**Selecting from crystals of two elements by elastic constant C11**

Task: among 11 crystals of two elements, find one whose elastic constant C11 is 329.6 GPa, within 10.0 GPa. The elastic constant C11 comes from rev-vdW-DF2 calculations in CP2K, done one at a time.

For each candidate, the mean nearest-neighbour distance is already known from previous calculations. The table lists these values.

```
candidate          mean nearest-neighbour distance (Å)
BAs (zinc blende)                                2.083
NaF (rock salt)                                  2.324
SiGe (R-3m)                                      2.417
LiCl (I4/mmm)                                    2.482
TiS2 (CdI2 type)                                 2.423
CdI2 (R-3m)                                      3.039
HfO2 (CdI2 type)                                 2.091
RbF (rock salt)                                  2.834
IrO2 (rutile)                                    1.963
LaH2 (fluorite)                                  2.443
SiC3 (P-4m2)                                     1.697
```

Among crystals of two elements, a larger mean nearest-neighbour distance mostly goes with a lower elastic constant C11, according to earlier results. The search uses this as a guide. The first candidate is RbF. Its elastic constant C11 comes out as 63.5 GPa. The result is below the target. A crystal with a smaller mean nearest-neighbour distance is next, NaF at 2.324 Å, and it gives 102.5 GPa. That is too low, so the next candidate has a smaller mean nearest-neighbour distance: IrO2, with 1.963 Å. It gives 323.0 GPa. The result meets the target value 329.6 GPa. This crystal is the one sought, found after three runs.